## A search among crystals that contain tin for a given Fermi velocity

We ask which of 14 crystals that contain tin has a Fermi velocity of 5.83 ×10⁵ m/s, within 0.30 ×10⁵ m/s, and calculate the Fermi velocity one candidate at a time with PBEsol in VASP 6.6.1.

The table below lists the mean nearest-neighbour distance of every candidate from earlier calculations.

| candidate | structure | mean nearest-neighbour distance (Å) |
|---|---|---|
| LuNi2Sn | Heusler | 2.73 |
| CuSn | P4/nmm | 2.66 |
| ZnSnS2 | P4/mmm | 2.70 |
| LuPd2Sn | Heusler | 2.87 |
| SnPF | P-6m2 | 2.58 |
| MgAgPdSn | F-43m | 2.83 |
| SnS | P4_2/mmc | 2.67 |
| CoSn | R-3m | 2.61 |
| TaSn2B | P3m1 | 2.42 |
| InSnTe2 | P4/mmm | 3.11 |
| LuPtSn2 | P4/mmm | 3.06 |
| MnNiRhSn | F-43m | 2.64 |
| SnSb | WC type | 3.26 |
| CuAgPdSn | Pmmm | 2.76 |

The choice follows a trend in earlier results for crystals that contain tin: a larger mean nearest-neighbour distance usually comes with a higher Fermi velocity.

Our first calculation, on TaSn2B, returns 3.20 ×10⁵ m/s.

The result falls short of the target. We therefore pick MnNiRhSn, whose mean nearest-neighbour distance is larger at 2.64 Å, and obtain 4.07 ×10⁵ m/s.

A linear estimate from the last two results suggests a mean nearest-neighbour distance of about 3.09 Å. Among those left, InSnTe2 is closest with 3.11 Å. Its result is 6.00 ×10⁵ m/s.

This crystal is the one the search looks for, so it ends here.